Among 12 crystals of space group Pn-3m, the aim is one with a formation energy of 0.20 eV/atom, within 0.02 eV/atom. Candidates are calculated one after another with SevenNet-l3i5 in SevenNet. Previous calculations provide the mean nearest-neighbour distance for all candidates, as follows:

| candidate | mean nearest-neighbour distance (Å) |
|---|---|
| Cu2O | 1.853 |
| Cd3Sb2 | 2.986 |
| Ag2O | 2.097 |
| Cd3Bi2 | 3.066 |
| Y2O3 | 2.322 |
| Zn3P2 | 2.474 |
| Cd3As2 | 2.805 |
| Mg3Sb2 | 2.896 |
| Cd3P2 | 2.715 |
| Zn3Bi2 | 2.863 |
| Zn3Sb2 | 2.745 |
| AlGa3Au2 | 2.673 |

Among crystals of space group Pn-3m, a larger mean nearest-neighbour distance has mostly gone with a higher formation energy in earlier results. That guided the choice here.

First candidate: Zn3Sb2, giving 0.10 eV/atom. Too low. I moved to a larger mean nearest-neighbour distance with Cd3As2 (2.805 Å), which gives 0.04 eV/atom. Against the rule of thumb, Cd3As2 moved the value away from the target. The mean nearest-neighbour distance evidently does not decide alone. I continued from there. Since the value is too low, the next choice is Zn3Bi2, whose mean nearest-neighbour distance is larger at 2.863 Å. The result is 0.19 eV/atom. This crystal is the one being sought, so the search ends after three runs.